For SiGeO4 (Cmmm), the lattice parameter b should reach 6.1395 Å, within 0.0040 Å. The task is to find the pressure at which this happens. Each run is a SevenNet-l3i5 calculation in SevenNet. Results can be computed for 0, 2, 4, 6 and 8 GPa, but not for any other setting.

The first run, at 8 GPa, gives 6.0994 Å.

So far the result is too low. Since pressure usually shortens the lattice parameters, the next setting should be 4 GPa. The run with 4 GPa gives 6.1375 Å.

This value is close enough to 6.1395 Å. No further runs are needed.